**Which of the crystals with the zinc-blende structure has the wanted minimum direct gap**

Which of 12 crystals with the zinc-blende structure has a minimum direct gap of 0.98 eV, within 0.20 eV? We calculated the minimum direct gap one candidate at a time with PBE0 in VASP. All structures were relaxed with PBEsol before these calculations.

The candidates and their known mean atomic mass are as follows.

| candidate | mean atomic mass (u) |
|---|---|
| AlP | 29.0 |
| AlSb | 74.4 |
| InAs | 94.9 |
| MgS | 28.2 |
| HgS | 116.3 |
| HgTe | 164.1 |
| ZnTe | 96.5 |
| AlAs | 51.0 |
| SnC | 65.4 |
| CdO | 64.2 |
| ZnO | 40.7 |
| LiBr | 43.4 |

Among crystals with the zinc-blende structure, a higher mean atomic mass has mostly gone with a smaller minimum direct gap in earlier results, and this guides which candidate to try.

A first calculation for MgS yields a minimum direct gap of 5.24 eV.

This is too high, so we turned to a crystal with a higher mean atomic mass: HgS, whose mean atomic mass is 116.3 u, gives 1.15 eV.

The result falls within the tolerance, so this is the crystal the search was looking for.